Finding a crystal with the wanted volume per atom among crystals of three elements

Using r2SCAN in VASP, we go through 9 crystals of three elements one by one, looking for a volume per atom of 13.42 Å³ within 0.40 Å³.

The following table gives the known mean atomic mass of each candidate.

\begin{tabular}{lr}
\hline
candidate & mean atomic mass (u) \\
\hline
HfRu5N6 (P-6m2) & 64 \\
GeSn3Se4 (Imma) & 93 \\
CeCu2Si2 (I4/mmm) & 65 \\
Hf3SnS8 (P2) & 76 \\
TaNb4C5 (C2/m) & 61 \\
MnCdS2 (P-3m1) & 58 \\
ZrVC2 (R3m) & 42 \\
NbMoAs4 (P2/m) & 81 \\
MgZrN2 (P3m1) & 36 \\
\hline
\end{tabular}

In earlier results for crystals of three elements, the ones whose mean atomic mass is higher mostly have a volume per atom that is larger, so the mean atomic mass is a useful guide here.

Our first calculation is for CeCu2Si2 and gives 16.12 Å³. The result is too high, so the next mean atomic mass should be lower. MnCdS2 has 58 u. It gives 19.11 Å³. The step to MnCdS2 went against expectations and away from the target. The mean atomic mass alone does not decide the outcome, and we continue from here. Being too high, this points towards a lower mean atomic mass. The candidate MgZrN2, with a mean atomic mass of 36 u, gives 12.69 Å³. A linear estimate based on the last two results gives a mean atomic mass of roughly 39 u. Among those left, ZrVC2 is closest at 42 u. Its result is 13.81 Å³. With that, the crystal we were after is found, after four runs.